## Setting the volume per atom of Al5NiCuPt2 (P3m1) by adjusting the pressure

The volume per atom of Al5NiCuPt2 (P3m1) depends on the pressure, and the task is to find the setting at which it equals 15.6 Å³ within 0.1 Å³. All calculations use PBEsol in VASP. Only the settings 0, 1.5, 3 and 4.5 GPa are available for the runs.

The first calculation, at 0 GPa, gives 16.2 Å³.

So far the value is too high. Since pressure lowers the volume per atom, the next setting should lie on the side that corrects this, and 1.5 GPa was chosen. It gave 16.0 Å³.

The last two runs define a straight line that crosses the target at about 4.5 GPa. Of the available settings, 4.5 GPa is closest, and it yields 15.6 Å³.

With this result the target of 15.6 Å³ is met within the tolerance, and the search ends.